### Target volume per atom of RuSi (CsCl type): scan in pressure

Calculations with ABINIT at the PBEsol level are used to find the pressure at which RuSi (CsCl type) has a volume per atom of 11.864 Å³ ± 0.020 Å³. Runs exist for 0, 3, 6 and 12 GPa only. Other settings are not covered.

The search starts at 0 GPa, which gives 12.337 Å³. The current value is too high. Since pressure lowers the volume per atom, the next setting is 6 GPa, which gives 12.081 Å³. From the last two points, a straight line predicts the target at about 11.1 GPa. Running at 12 GPa, the nearest available value, gives 11.854 Å³. This value meets the target within the tolerance, and the search is finished after three runs.